I looked for the share of S replaced by Se at which Zr3HfS8 (C222) has a lattice parameter a of 7.3947 Å, within 0.0200 Å. The runs used GFN1-xTB in tblite 0.8.0. We can only run it at 0, 25, 50, 87.5 and 100 %.

First I tried 0 %. The result was 7.0218 Å. Since the first setting sits at the edge of the range and fell short, only one direction is open. I ran 25 % next. The result is 7.1455 Å. Drawing a straight line through the last two points gives about 75 %. The closest I could run was 87.5 %, which gave 7.3142 Å. The step helped but fell short. So I went further, to 100 %. That gave 7.3973 Å. This lies within the tolerance of the target. The search took four runs.